**Search over strain along [001] under uniaxial stress for a target transverse strain of ZrNF (half-Heusler)**

I searched for the strain along [001] under uniaxial stress that gave ZrNF (half-Heusler) a transverse strain of 0.199 % within 0.020 %, calculating each setting with PET-OMat-S in UPET 0.3.1. Only the settings -1, -0.5, +0.5 and +1 % were available for runs, so I could not check anything in between.

The starting point was +0.5 %, and the run there gave −0.086 %. With the result too low, I used the fact that a crystal that is stretched in one direction usually shrinks across it to pick the side of the next step. −1 % gave 0.189 %. Since that was close enough to 0.199 %, no further runs were needed.